Out of 12 films with (010) faces that contain phosphorus, one with an electron affinity of 4.572 eV is wanted, within 0.040 eV. The electron affinity of each candidate is calculated separately, with r2SCAN in VASP 6.6.1. Structural relaxation was done in advance with PBE, and these calculations start from the relaxed structures. For each candidate, the band gap has been calculated before. These values are collected in the table below.

| candidate | crystal structure | film | band gap (eV) |
|---|---|---|---|
| Al4InAs2P3(010) | Cm | 8.0 Å | 1.64 |
| TaPO(010) | P2_1/c | 5.7 Å | 0.25 |
| RuP4(010) | P-1 | 13.2 Å | 0.28 |
| Al2GaP3(010) | Imm2 | 11.7 Å | 1.61 |
| AlIn2As2P(010) | Cm | 6.3 Å | 0.86 |
| TaNbAsP(010) | Imm2 | 3.4 Å | 0.18 |
| Al6SbAs4P(010) | Cm | 18.4 Å | 1.13 |
| AlGa2InP4(010) | Cm | 9.9 Å | 1.81 |
| Al3AsP2(010) | Imm2 | 17.8 Å | 1.32 |
| AlGaInP3(010) | Imm2 | 6.0 Å | 0.72 |
| Ga3In2P5(010) | Cm | 8.0 Å | 1.59 |
| Al5SbAs3P(010) | Imm2 | 4.1 Å | 1.65 |

Since earlier results for films with (010) faces that contain phosphorus mostly pair a larger band gap with a smaller electron affinity, the band gap of each candidate serves as a guide to its electron affinity. Starting with Al5SbAs3P(010), the calculated electron affinity is 3.618 eV. Since the value is too low, the next choice is RuP4(010), with a smaller band gap of 0.28 eV. The result is 5.052 eV. A straight line through the last two results puts the target at a band gap of about 0.74 eV. Of the candidates left, AlGaInP3(010) comes nearest, at 0.72 eV, and it gives 4.844 eV. A linear estimate puts the target at a band gap of about 1.30 eV. Of the remaining crystals, Al3AsP2(010) comes closest with 1.32 eV, and its calculation gives 4.417 eV. From the last two results, a straight line reaches the target at a band gap of roughly 1.10 eV. The remaining candidate closest to this is Al6SbAs4P(010), at 1.13 eV, and it gives 4.324 eV. For Al6SbAs4P(010), the value moved away from the target rather than toward it. The band gap is therefore not all that counts, and the search goes on. Since the value is too low, the next choice is AlIn2As2P(010), with a smaller band gap of 0.86 eV. The result is 4.574 eV. That value is close enough to 4.572 eV, so this crystal is the one sought, found after six runs.